Here we search for the biaxial strain in the (100) plane at which the volume per atom of Ca4BiPO (I4mm) equals 24.546 Å³ to within 0.030 Å³, using optB88-vdW in SIESTA. The settings we can compute are limited to -0.5, 0, +0.5 and +1 %.

The starting point is 0 %, with a result of 24.378 Å³.

The value so far is too low. Since stretching a crystal usually gives it more volume, the next setting to try is +0.5 %, which gave 24.560 Å³.

That is inside the tolerance for a target of 24.546 Å³, so we stop after two runs.